Ti3SbO2 (P-3m1): finding the pressure that gives a chosen density

At which pressure does the density of Ti3SbO2 (P-3m1) come to 6.63 g/cm³, within 0.02 g/cm³? I answered this with HSE06 calculations in the unnamed plane-wave code. The settings are limited to 0, 3, 6, 9 and 12 GPa, so any run has to use one of them.

The first run, at 0 GPa, gave 6.51 g/cm³. The value so far is too low. Since pressure raises the density, I moved to 3 GPa, which gave 6.62 g/cm³. Since this lies within the tolerance, no further runs were needed. The search took two runs in total.